The effective electron mass across crystals of space group P-4m2 that contain phosphorus: finding a match to a target

Among 10 crystals of space group P-4m2 that contain phosphorus, we look for one with an effective electron mass of 0.040 mₑ, within 0.010 mₑ. Each candidate is calculated in turn, using r2SCAN in the unnamed plane-wave code. From earlier calculations, the candidates have these values of minimum direct gap:

```
candidate,minimum direct gap (eV)
Ga3CuP2S2,1.1
Al3CuP2Te2,0.9
Al3CuP2Se2,1.2
B2PN,0.7
Ga4P3N,0.9
In3AsP2,0.7
Al3AsP2,1.8
Ga3CuP2Se2,0.8
GaBP2,1.0
In2AsP,0.5
```

Earlier results for crystals of space group P-4m2 that contain phosphorus show that those with a larger minimum direct gap mostly have a larger effective electron mass. This guides the choice of the next candidate.

The first candidate is Ga3CuP2S2, with an effective electron mass of 0.166 mₑ.

The value exceeds the target, so we turn to a crystal with a smaller minimum direct gap. For Ga3CuP2Se2, at 0.8 eV, the result is 0.110 mₑ.

To bring the value down, we pick B2PN, whose minimum direct gap of 0.7 eV is smaller. This yields 0.302 mₑ.

The result for B2PN moved away from the target, against the rule of thumb, so the minimum direct gap is evidently not all that counts. We continue the search. To bring the value down, we pick In2AsP, whose minimum direct gap of 0.5 eV is smaller. This yields 0.038 mₑ.

The search is therefore over: this crystal meets the requirement.